### Among crystals that contain indium, a crystal with the wanted band gap

Which of 12 crystals that contain indium has a band gap of 1.28 eV, within 0.07 eV? To answer this, we run PBEsol calculations in VASP, one candidate at a time. From earlier calculations, I already know the formation energy of every candidate:

| candidate | formation energy (eV/atom) |
|---|---|
| InBiO3 (R32) | -1.41 |
| CsInCl4 (R-3m) | -1.30 |
| In6P5N (P31m) | -0.13 |
| AlGa5In2P8 (P3m1) | -0.34 |
| In2Au4PdSn (Pmm2) | -0.15 |
| InPb (C2/m) | 0.00 |
| GaInAg2O4 (P2/m) | -1.19 |
| LaInO3 (P3m1) | -2.46 |
| GaInBi2O6 (P-6m2) | -1.47 |
| Li3AlGaInO6 (Cm) | -2.20 |
| Ga3In4AsP6 (R3m) | -0.24 |
| InNi3AgBi (P3m1) | 0.05 |

Earlier results for crystals that contain indium show that those with a higher formation energy mostly have a smaller band gap. I use this to guide the choice. The first candidate is In2Au4PdSn, and its band gap is 0.00 eV. Because the result is too low, we move to a lower formation energy and choose CsInCl4 (-1.30 eV/atom). Its result is 1.30 eV. The search stops here, after two runs, because this crystal meets the target closely enough.